For Si (diamond), we look for the strain along [001] under uniaxial stress at which the transverse strain comes to 0.288 % within 0.060 %. All runs use WC and are done in GPAW. Runs can be done at -2, -1, +1 and +2 %, but not at any setting in between or beyond.

The first run, at -2 %, gives 0.592 %.

The current result is too high. Given that a crystal that is stretched in one direction usually shrinks across it, the setting -1 % is the sensible next step, and it yields 0.291 %.

This lies within the tolerance, and we stop here after two runs.